Calculations with PBEsol in GPAW 26.7.0 were used to determine the biaxial strain in the (010) plane at which the mean nearest-neighbour distance of CsGaTe2 (C2/c) reaches 2.908 Å, within 0.002 Å. No settings other than -3, -2, -1 and 0 % were considered in the calculations.

The search is started at 0 %, where 2.921 Å is obtained. The next run used -1 %, which gave 2.909 Å. This setting was chosen on the side indicated by physics, since stretching a crystal usually moves its atoms apart and the preceding value was too high. The target 2.908 Å is thereby reached within the tolerance, and no further runs were made.